Among 13 crystals of two elements, which has an effective electron mass of 0.157 mₑ? We accept a deviation of 0.030 mₑ. The effective electron mass comes from r2SCAN calculations in GPAW, one candidate at a time. The geometries come from an earlier relaxation with r2SCAN+D3(BJ). Each candidate's minimum direct gap, taken from earlier calculations:

| candidate | structure | minimum direct gap (eV) |
|---|---|---|
| HfCl4 | P2/c | 4.39 |
| BiF5 | P6_3/mmc | 2.96 |
| CdCl2 | R-3m | 4.33 |
| HfSe2 | CdI2 type | 1.77 |
| InTe | C2/m | 1.08 |
| HfS2 | CdI2 type | 2.21 |
| PbO | P4/nmm | 2.71 |
| GaSe | R3m | 1.47 |
| SbF5 | P6_3/mmc | 5.10 |
| GaTe | C2/m | 1.34 |
| PtO2 | CdI2 type | 2.27 |
| AlTe | C2/m | 1.98 |
| PF5 | P6_3/mmc | 8.59 |

A guide for crystals of two elements: when the minimum direct gap is larger, the effective electron mass is mostly larger. Earlier results show this. The first candidate is AlTe. Its effective electron mass comes out as 0.448 mₑ. The value is too high. Next comes InTe, whose minimum direct gap is smaller, at 1.08 eV. It gives 0.162 mₑ. This crystal fits. No further candidate is needed.